## Finding the biaxial strain in the (0001) plane at which ScInCu2O4 (P-3m1) reaches a given minimum direct gap

At what biaxial strain in the (0001) plane does the minimum direct gap of ScInCu2O4 (P-3m1) reach 1.590 eV, to within 0.008 eV? We answer this with calculations using r2SCAN in the unnamed plane-wave code. We are restricted to the settings -1, 0, +1 and +2 %, and no other runs can be performed.

The first run, at 0 %, gives 1.566 eV.
This is too low, and a single run does not tell us which way to go, so we make a second run at -1 %. It gives 1.605 eV.
The target of 1.590 eV falls between the results for -1 % and 0 %, two neighbouring settings, and neither of these results lies within the tolerance. The nearer is -1 %, at 1.605 eV. If the result changed linearly between the two settings, the target would be reached at about -0.6 %.